Calculations with PBEsol, run in CP2K 2026.2, are used here to find the biaxial strain in the (0001) plane that brings the volume per atom of CaZnCdSb2 (P3m1) to 27.822 Å³ within 0.070 Å³. Runs are possible at -2, -1, 0, +1 and +2 %, and at no other settings.

At 0 %, the starting point, the result is 27.201 Å³. The result so far is too low, and physics points the way: stretching a crystal usually gives it more volume. Moving accordingly to +1 % gives 27.525 Å³. A straight line through the last two runs reaches the target at about +1.9 %. The nearest available setting is +2 %, which gives 27.866 Å³. With that, the target of 27.822 Å³ is met within the tolerance after three runs.